Our question concerns AlIn3P4 (I-42m): what share of In replaced by Ga brings its lattice parameter a to 5.58 Å, give or take 0.02 Å? To find out, we run PBE calculations in SIESTA. Keep in mind that runs are available only at 0, 16.7, 66.7, 83.3 and 100 %, so the answer has to be one of these values.

We begin with a run at 100 %, which gives 5.54 Å. Run one took an extreme setting and fell short. Settings on one side are all that is left. Trying 66.7 % gives 5.65 Å. If we draw a straight line through the two most recent results, it meets the target near 88 %. We therefore run at 83.3 %, the closest setting we can use, and get 5.59 Å. This meets the target of 5.58 Å within the tolerance, and the search is complete.